CdCuSn2O4 (P4mm): volume per atom against pressure

At which pressure does the volume per atom of CdCuSn2O4 (P4mm) reach 15.44 Å³, within 0.06 Å³? Calculations with rev-vdW-DF2 in VASP answer this. The runs are limited to 0, 1, 2 and 3 GPa.

The search begins with a run at 0 GPa, which gives 16.33 Å³. The value so far is too high. We know that pressure lowers the volume per atom. This points to 1 GPa as the next setting. It gives 15.82 Å³.

The last two runs, joined by a straight line, hit the target near 1.7 GPa. The closest available setting is 2 GPa, which gives 15.43 Å³. The result lies within the tolerance. No further runs are needed.